Our question is which of 10 crystals of space group P-3m1 that contain tellurium has a mean nearest-neighbour distance of 2.986 Å, allowing a tolerance of 0.020 Å. We calculate the mean nearest-neighbour distance with rev-vdW-DF2 in VASP, one candidate after another.

The following table lists the candidates together with their mean atomic mass, which is already known.

```
candidate    mean atomic mass (u)
ZrPdTe4                     118.0
FeTe2                       103.7
Mg2Sc2Te2S3                  54.4
PtTeSe                      133.9
Mn2Sb2Te5                   110.2
InGe2BiTe5                  123.0
W2Te3S                      130.4
Cd2Bi2Te5                   142.3
V2Ge2Te5                     98.3
In2GeBi2Te7                 134.5
```

A helpful pattern comes from earlier results for crystals of space group P-3m1 that contain tellurium: when the mean atomic mass is higher, the mean nearest-neighbour distance is mostly larger too. We use this to decide where to look.

We begin with ZrPdTe4, whose mean nearest-neighbour distance comes out as 2.805 Å.

Since the result is too low, the next candidate should have a higher mean atomic mass. Cd2Bi2Te5, at 142.3 u, gives 2.984 Å.

Since this result falls within the tolerance, we have found the crystal that matches 2.986 Å, after two runs.